Calculations with PET-OMat-S in UPET determine at which strain along [100] under uniaxial stress the uniaxial stress of TaW (Amm2) reaches 2.469 GPa, to within 0.500 GPa. The accessible settings are limited to -2.4, -1.2, +1.2 and +2.4 %.

The search starts at +2.4 %, which gives 5.148 GPa.

The current value is too high, and more stretching needs more tensile stress. This points to +1.2 % as the next setting. It gives 2.630 GPa. The result lies close enough to 2.469 GPa, within the tolerance, and the search is complete.